For TiNbCo6 (P4/mmm), the biaxial strain in the (001) plane that gives a strain normal to the plane of -0.73 % within 0.20 % is determined with PET-OMat-S, using UPET 0.3.1. Calculations can be carried out at -1.5, -0.75, +0.75 and +1.5 % and at no other settings.

At -1.5 %, a value of 1.75 % is obtained in the first run. The value obtained so far is too high. Since a crystal that is stretched in a plane usually gets thinner across it, -0.75 % was run next, and 0.88 % was obtained. A linear estimate from the last two runs places the target at about +0.64 %. The run is made at +0.75 %, the nearest available setting, and gives -0.86 %. The result is close enough to -0.73 %, so the search is ended. In total, three runs were made.

All runs are reported below in the sequence in which they were performed.

```
strain (%)  normal strain (%)
-1.5                     1.75
-0.75                    0.88
0.75                    -0.86
```